Screening crystals of three elements for a target band gap

Goal: a band gap of 0.59 eV, within 0.09 eV, among 14 crystals of three elements. One candidate per run, calculated with PBE+D3(BJ) in SIESTA. Earlier calculations give the formation energy of each candidate:

```
candidate,formation energy (eV/atom)
AlAgS2 (I-42d),-0.8242
Ga2SbAs (P3m1),-0.1718
MgCu2Se2 (P-4m2),-0.3489
Ba2AgSb (Heusler),-0.8028
AlInBi2 (F-43m),0.1297
Al3GaP4 (P-43m),-0.5396
Na6BiAs (P-6m2),-0.4319
Al4Sb3As (P-43m),-0.1593
MgCdO2 (R-3m),-2.0985
Ga5As4P (R3m),-0.3303
Al2CS (P3m1),-0.5187
LiGaCl4 (C2/m),-1.5090
MgZn3Te4 (Pmm2),-0.3527
ZnSnN2 (R-3m),-0.0380
```

Among crystals of three elements, earlier results show that a higher formation energy mostly goes with a smaller band gap. This guides the choice of candidates. Run 1: Al4Sb3As, giving 0.88 eV. To lower the result, ZnSnN2 is tried, with a higher formation energy of -0.0380 eV/atom. It gives 0.53 eV. The search stops here, since this crystal matches 0.59 eV.